This section describes how I searched 10 crystals of four elements for a band gap of 1.948 eV (within 0.100 eV), computing the band gap for each candidate in turn with GLLB-SC in GPAW. I took the geometries from a prior relaxation with r2SCAN. Each candidate's mean atomic mass is known in advance, as shown in the table below.

| candidate | mean atomic mass (u) |
|---|---|
| KAs4IO6 (P6/mmm) | 46.8 |
| ZnCdSeS (Pmm2) | 72.2 |
| MgGeSnS3 (P3m1) | 52.0 |
| Al2GaInN4 (Pm) | 36.8 |
| ScGa2InO6 (R3) | 39.5 |
| ZnCd3TeSe3 (Amm2) | 95.9 |
| BaMg2AsP (P3m1) | 58.4 |
| ZrTiSi2O8 (Immm) | 26.9 |
| ZnCdTeSe (R3m) | 96.1 |
| Ba2MgWO6 (Fm-3m) | 57.9 |

Earlier results for crystals of four elements show that those with a higher mean atomic mass mostly have a smaller band gap. I used this to guide the choice of the next candidate.

The band gap of ZnCd3TeSe3, the first candidate, is 1.306 eV.

Because this is too low, I picked ZnCdSeS next, with a lower mean atomic mass (72.2 u). The calculation yields 1.970 eV.

This crystal is therefore the one I was looking for.